# Finding the pressure that gives Al2Ni2CuRu (P-4m2) the wanted density of states near the Fermi level

Using PBEsol in GPAW 26.7.0, we look for the pressure at which Al2Ni2CuRu (P-4m2) has a density of states near the Fermi level of 0.84 states/eV per atom, give or take 0.01 states/eV per atom. Calculations are only available at the following settings: 0, 5, 10 and 20 GPa.

The starting point is 10 GPa, with a result of 0.78 states/eV per atom. We are below the target but do not yet know which way to go, so we also run at 5 GPa. That gives 0.81 states/eV per atom. A straight line through the last two runs reaches the target at about 0.0 GPa. The nearest available setting is 0 GPa, which gives 0.84 states/eV per atom. With that, the result is within the tolerance and the search is done.

To keep things easy to follow, all runs are collected below in the order they were done.

```
pressure (GPa),DOS within 0.2 eV of the Fermi level (states/eV per atom)
10,0.78
5,0.81
0,0.84
```